## Which of the crystals that contain magnesium has the wanted shear modulus?

Which of 9 crystals that contain magnesium has a shear modulus of 9.3 GPa, within 1.0 GPa? We calculate the shear modulus for one candidate at a time with revPBE+D3 in SIESTA 5.4.2.

Earlier calculations provide the mean nearest-neighbour distance of every candidate. We collect them in the following table.

```
candidate	mean nearest-neighbour distance (Å)
MgCl2 (R-3m)	2.54
MgSiN2 (I-42d)	1.85
MgF2 (Pbcn)	2.00
MgI2 (R-3m)	2.95
MgHg2Te2Se (P3m1)	2.70
MgCd2Te2Se (P3m1)	2.70
MgZn2Te2Se (P3m1)	2.61
MgBr2 (R-3m)	2.70
MgSiAs2 (I-42d)	2.43
```

To choose the next candidate, we rely on a trend seen in earlier results for crystals that contain magnesium: a larger mean nearest-neighbour distance mostly comes with a lower shear modulus.

1. MgCl2 goes first, with a shear modulus of 15.4 GPa.
2. To bring the result down, we choose MgZn2Te2Se, whose mean nearest-neighbour distance is larger at 2.61 Å. The calculation gives 14.9 GPa.
3. That is too high, so next comes a crystal with a larger mean nearest-neighbour distance: MgHg2Te2Se, whose mean nearest-neighbour distance is 2.70 Å. It gives 9.1 GPa.

The result for MgHg2Te2Se, 9.1 GPa, is close enough to 9.3 GPa. It took three runs.